Among 10 crystals of space group R-3m, we look for a formation energy of −0.610 eV/atom, within 0.100 eV/atom. Calculations with r2SCAN in GPAW 26.7.0 handle one candidate at a time.

Each candidate comes with a known mean atomic mass:

```
candidate,mean atomic mass (u)
TiCo4W,78
MgZnSe2,62
HfSnO4,60
Ba2MgB2O6,38
NaPF4,22
SnC,65
Cu3AgO2,55
Y4HfTi3O14,41
Ga4I7,106
NaTaP2,66
```

Past calculations on crystals of space group R-3m point to a trend. A higher mean atomic mass mostly comes with a higher formation energy. This guides the choice of candidates. The search opens with Ba2MgB2O6. Its formation energy is −2.991 eV/atom. That is too low, so the next candidate should have a higher mean atomic mass. The choice is TiCo4W, whose mean atomic mass is 78 u. It gives −0.069 eV/atom. Following a straight line through the last two points leads to a mean atomic mass of about 71 u. Among the remaining crystals, NaTaP2 is closest, at 66 u. It yields −0.641 eV/atom. It lies within the tolerance, so this is the crystal that was sought. The search took three runs.